# Finding the right share of Ca replaced by Zn for a target density of CaO (rock salt)

At what share of Ca replaced by Zn is the density of CaO (rock salt) equal to 5.8 g/cm³, within 0.2 g/cm³? We settle this with PBEsol calculations in Quantum ESPRESSO. Keep in mind that the runs are limited to 0, 25, 50, 75 and 100 %.

A first run at 100 % comes out at 7.0 g/cm³.
We started at the edge of the range and landed too high. From here the search can only go one way, so we try 50 %. This gives 4.9 g/cm³.
Drawing a straight line through the last two results, we expect the target at about 71 %. At 75 %, the nearest setting we can use, the result is 5.8 g/cm³.
This lands close enough to 5.8 g/cm³, and we stop.